A search of crystals of three elements for a specified effective electron mass

The task was to identify which of 10 crystals of three elements has an effective electron mass of 0.327 mₑ within 0.020 mₑ. The effective electron mass was computed successively for individual candidates with r2SCAN in GPAW 26.7.0. For each candidate, the minimum direct gap is already available from earlier calculations and is given in the table below.

```
candidate                   minimum direct gap (eV)
Ag3AsS3 (R3c)                                  1.84
RbPbCl3 (cubic perovskite)                     2.38
HfGeO4 (P312)                                  5.02
Ga2CdSe4 (I-4)                                 1.95
K6ZnSe4 (P6_3mc)                               2.11
Ga4As3P (Cm)                                   1.24
ZnSiN2 (R3m)                                   1.19
SnSiO4 (Pmma)                                  3.10
Be4TeSe3 (P-43m)                               2.51
K5NaTe3 (P-62m)                                1.57
```

Earlier results for crystals of three elements show that those with a larger minimum direct gap mostly have a larger effective electron mass. This trend was used to guide the choice among the candidates.

For Ga2CdSe4, the first candidate, the calculation yields 0.167 mₑ. The value lies below the target. The next candidate, SnSiO4, has a larger minimum direct gap of 3.10 eV and gives 0.552 mₑ. Fitting a straight line to the last two points, the target corresponds to a minimum direct gap near 2.43 eV. RbPbCl3, at 2.38 eV, is the nearest candidate left and yields 0.278 mₑ. A straight line through the two most recent results meets the target at a minimum direct gap near 2.51 eV. The nearest remaining candidate, Be4TeSe3 with 2.51 eV, gives 0.321 mₑ. This agrees with the target of 0.327 mₑ within the tolerance, so this crystal is the one sought, identified after four runs.